Among 13 crystals of three elements, one with a band gap of 1.605 eV, within 0.200 eV, is sought. The band gap is calculated for one candidate at a time at the PBE0@PBE level with GPAW 26.7.0. Structural relaxation was performed separately, using PBEsol, before the properties were computed. The table below lists the previously known mean atomic mass of each candidate.

```
candidate         structure  mean atomic mass (u)
NaHO                 P2_1/m                    13
LiInO2                 R-3m                    38
ZnTeO4                F-43m                    43
Li4Br3Cl              Pm-3m                    38
Li8Se3S               Pm-3m                    27
Ga2CdSe4                I-4                    81
CaCd2As2              P-3m1                    83
SrSnO3     cubic perovskite                    51
CsKF2                P4/mmm                    53
Al5GaP6                  Cm                    33
LiGaSe2               P-4m2                    59
Sr3AlN3              P6_3/m                    47
AgInTe2               I-42d                   119
```

Among crystals of three elements, a smaller band gap has mostly been found together with a higher mean atomic mass in earlier work. The selection is guided accordingly.

Calculation of the first candidate, ZnTeO4, gives 4.342 eV. The value exceeds the target, so a candidate with a higher mean atomic mass is chosen. For Ga2CdSe4 (81 u), 2.969 eV is obtained. Taking a straight line through the preceding two results, a mean atomic mass near 119 u is predicted. Among the remaining crystals, AgInTe2 (119 u) is nearest and yields 1.516 eV. This crystal is therefore the one sought, and the search was ended after three runs.